Finding the pressure that gives AlN (zinc blende) a chosen width of the top valence band

The pressure is varied for AlN (zinc blende). The aim is a width of the top valence band of 2.66 eV, with a tolerance of 0.01 eV. The unnamed code computes each run with PBE. Only the following settings can be computed: -2, -1, 0, 0.9, 2.1, 4.5, 9, 22.5 and 30 GPa.

First run: at 0 GPa, the value is 2.63 eV. The value lies below the target. The direction is not yet known. So we try 0.9 GPa, which gives 2.64 eV. A linear estimate puts the target at about 2.70 GPa. The closest setting we can use is 2.1 GPa. This yields 2.66 eV. This matches the target of 2.66 eV within the tolerance. The search ends after three runs.

Each run described above appears once in the next table. The rows follow the order of the calculations.

```
pressure (GPa)	top valence band width (eV)
0	2.63
0.9	2.64
2.1	2.66
```